We determine the biaxial strain in the (001) plane at which La3Pt3Bi4 (I-43d) has a density of 11.603 g/cm³. The tolerance is 0.020 g/cm³. Calculations use PET-OMAD-S as implemented in UPET 0.3.1. Calculations are available only at -1, 0, +1 and +2 %.

We begin with 0 %, which gives 11.813 g/cm³. The current result is too high. It is known that stretching a crystal usually lowers its density. This points to +1 %, which yields 11.701 g/cm³.

We draw a straight line through the last two results. It reaches the target at about +1.9 %. At +2 %, the nearest option, we obtain 11.590 g/cm³. This is within the tolerance, so no further run is needed.